Which of 8 crystals of space group P4_2/nmc has a shear modulus of 23 GPa, within 1 GPa? We calculate shear modulus for one candidate at a time, at the r2SCAN+D3(BJ) level with the unnamed plane-wave code. The table below lists the mean nearest-neighbour distance of each candidate, known from earlier calculations.

| candidate | mean nearest-neighbour distance (Å) |
|---|---|
| HgI2 | 2.82 |
| SnS2 | 2.41 |
| GeS2 | 2.23 |
| ZnI2 | 2.62 |
| SnTe2 | 2.78 |
| SiS2 | 2.15 |
| CuI2 | 2.53 |
| MgI2 | 2.74 |

Among crystals of space group P4_2/nmc, a larger mean nearest-neighbour distance has mostly gone with a lower shear modulus in earlier results. The choice of candidates follows this trend. Starting with HgI2 yields 5 GPa. Next is SiS2, whose mean nearest-neighbour distance of 2.15 Å is smaller. Its result is 23 GPa. The target is met by SiS2, with 23 GPa, after two runs.